We wish to know the isotropic strain at which the shortest interatomic distance of ZnGeP2 (chalcopyrite) comes to 2.30 Å, give or take 0.01 Å. Calculations with LDA, carried out in the unnamed plane-wave code, will settle the question. Only the settings -3, -2.25, -1.5, -0.75 and 0 % can be computed. Intermediate values are not available.

A first calculation at 0 % yields 2.32 Å. As the current value is too high and stretching the lattice lengthens the bonds, the search moves to -1.5 %. This gives 2.28 Å. A linear estimate from the last two runs puts the target at roughly -0.75 %. The nearest setting we can use is -0.75 %, and there the result is 2.30 Å. The value is now close enough to 2.30 Å, and no further runs are needed.